Which strain along [010] under uniaxial stress gives ZrPtS4 (P2/m) the wanted minimum direct gap

The target was a minimum direct gap of 0.707 eV for ZrPtS4 (P2/m), within 0.004 eV, reached by varying the strain along [010] under uniaxial stress. The calculations used LDA in VASP. The crystal structures had been relaxed with PBE+D3(BJ) before these calculations. Runs were possible only at -1.5, 0, +1.5 and +3 %.

The first run, at 0 %, gave 0.682 eV.

One run below the target left the direction open, so the next was made at +1.5 %. It gave 0.707 eV. This was within the tolerance, and the search for 0.707 eV ended after two runs.